Using VASP with PBE, we searched for the pressure that brought the change in volume per atom of V2CdO6 (Fm-3m) to -5.2 %, within a tolerance of 0.4 %. Only the settings 5, 10, 15 and 20 GPa were available for the calculations.

The first run, at 15 GPa, gave -6.4 %. The result fell short of the target. Since one run could not indicate the direction, a further run followed at 20 GPa, which gave -8.1 %. Drawing a straight line through the last two points gave an estimate of about 11.5 GPa. The nearest available setting was 10 GPa, which gave -4.5 %. The results for 10 GPa and 15 GPa, adjacent among the available settings, enclosed the target of -5.2 %, but both missed the tolerance. With -4.5 %, 10 GPa was the closer of the two. A linear estimate between them located the target near 11.8 GPa.